Which of 8 crystals of space group I-4 has a band gap of 2.69 eV, within 0.08 eV? The band gap is calculated with PBEsol in FLEUR MaX-R8.1, one candidate at a time. The structures used here are those relaxed with r2SCAN.

Known mean atomic mass of the candidates:

```json
[
  {"candidate": "SiSnPb2Sb4", "mean atomic mass (u)": 131},
  {"candidate": "In4SeC2S", "mean atomic mass (u)": 74},
  {"candidate": "CdAgAuSiS4", "mean atomic mass (u)": 72},
  {"candidate": "AlGaAu2S4", "mean atomic mass (u)": 77},
  {"candidate": "GeSnS4", "mean atomic mass (u)": 53},
  {"candidate": "Cu2GeSnP4", "mean atomic mass (u)": 55},
  {"candidate": "AlGaTe5", "mean atomic mass (u)": 105},
  {"candidate": "Al2CdS4", "mean atomic mass (u)": 42}
]
```

For crystals of space group I-4, earlier results link a higher mean atomic mass mostly to a smaller band gap. The search uses this to choose candidates.

For GeSnS4, the first candidate, the band gap is 2.10 eV. To bring the value up, Al2CdS4 with a lower mean atomic mass (42 u) is calculated next: 2.68 eV. This crystal meets the target 2.69 eV within the tolerance and ends the search after two runs.